Goal: among 13 crystals of space group Cm that contain silicon, one with a formation energy of −0.43 eV/atom, within 0.07 eV/atom. Candidates run one by one with MACE-MPA-0 in MACE 0.3.16. Volume per atom for each candidate, from earlier calculations:

| candidate | volume per atom (Å³) |
|---|---|
| In2Cd3SiO8 | 13.6 |
| Co2NiRu2Si10 | 13.8 |
| Ni5Pd2IrSi8 | 13.1 |
| Ti8Si5Ge3 | 15.3 |
| Si5GeC2 | 15.3 |
| Zr2HfSi2GeN8 | 12.0 |
| TaW2Si5Ge | 14.1 |
| Si11Ge | 20.8 |
| SiGe2PbS5 | 22.9 |
| Pd2SiGe | 15.5 |
| Si6GeC | 17.9 |
| Si7Ge | 20.9 |
| LuY3Si6N8O6 | 11.9 |

For crystals of space group Cm that contain silicon, earlier results link a larger volume per atom mostly to a higher formation energy, which guides the next choice.

1. Run 1 is Si5GeC2, with formation energy at 0.33 eV/atom.
2. To bring the result down, LuY3Si6N8O6 was tried, having a smaller volume per atom of 11.9 Å³. It gives −2.19 eV/atom.
3. The last two results, joined by a straight line, reach the target at a volume per atom of approximately 14.3 Å³. The next candidate is therefore TaW2Si5Ge (14.1 Å³), giving −0.30 eV/atom.
4. By a straight line through the last two points, the target lies near 13.9 Å³ in volume per atom. Co2NiRu2Si10 (13.8 Å³) is nearest and gives −0.40 eV/atom.

This crystal lies within tolerance of the target, and the search is complete.